The target is a width of the top valence band of 1.01 eV for PbI2 (CdI2 type), with a tolerance of 0.02 eV. We vary the biaxial strain in the plane normal to [001] and calculate each setting with PBE+D3(BJ) in the unnamed plane-wave code. Keep in mind that calculations can be run only at -4.4, -0.64, 0 and +3.91 %, so the answer has to be one of these settings.

A first run at +3.91 % yields 0.70 eV. Because the first run already sat at the end of the range and came out too low, every remaining setting lies on one side of it. We therefore continued with 0 % and obtained 0.95 eV. A linear estimate from the last two runs puts the target near -0.94 %. We run at -0.64 %, the closest setting available, and get 1.01 eV. The result lies within the tolerance, which completes the search after three runs.